This entry searches 9 crystals with the Heusler structure for one whose Debye temperature is 551.0 K to within 10.0 K. Candidates are calculated one after another with MACE-MPA-0, using MACE. The table below lists the volume per atom for each candidate, taken from earlier calculations.

```
candidate  volume per atom (Å³)
LiCrRu2                    12.3
AlOs2Mo                    14.2
SrCaCd2                    31.4
TaAlRu2                    14.8
LiTaRu2                    14.4
AlFeCo2                    11.7
Li2LaSn                    21.5
Li2LaCd                    23.5
Li2LuMg                    22.2
```

Earlier results for crystals with the Heusler structure point to a tendency for the Debye temperature to be lower when the volume per atom is larger, and the search makes use of this.

The search opens with SrCaCd2, for which the result is 194.5 K. The value is too low, which points to a smaller volume per atom. The next choice, LiCrRu2 at 12.3 Å³, yields 402.6 K. To bring the result up, a crystal with a smaller volume per atom is needed, and AlFeCo2, with a volume per atom of 11.7 Å³, gives 548.7 K. The result lies within the allowed deviation from the target, and this crystal ends the search.